### The electron affinity as a selection criterion for films that contain oxygen

Out of 11 films that contain oxygen we seek one whose electron affinity is 6.237 eV to within 0.200 eV, computing the electron affinity for one candidate at a time with PW91 in VASP. Structural relaxation was not part of these runs. It had been done before, with PBE.

For each candidate, the table lists the band gap obtained in earlier calculations.

```
candidate	crystal structure	film	band gap (eV)
Ba2HfO4(001)	I4/mmm	20.4 Å	2.7
Li2TaSbO6(11-20)	R-3	10.4 Å	2.3
NbBO4(110)	I4_1/amd	8.9 Å	2.6
GeO2(001)	P4_12_12	9.1 Å	1.9
SiO2(001)	P4_12_12	5.3 Å	3.3
LuScO3(001)	C2/m	11.7 Å	3.9
Ga2O3(100)	C2/m	18.2 Å	2.0
Ag2O3(010)	Fdd2	9.7 Å	0.2
In3Cu5O4(100)	P2	4.5 Å	0.5
LaTi2TaO8(100)	I-4m2	10.6 Å	2.7
LiAlO2(11-20)	R-3m	12.7 Å	3.6
```

For films that contain oxygen, earlier results suggest that the band gap and the electron affinity mostly move in opposite directions. Candidates with a larger band gap are therefore expected to have a smaller electron affinity.

1. The first run is for Ga2O3(100) and gives 5.107 eV.
2. Since the value is too low, the next crystal should have a smaller band gap. The choice is GeO2(001), at 1.9 eV, and it yields 6.245 eV.

This crystal is the one that was looked for, so the search ends here.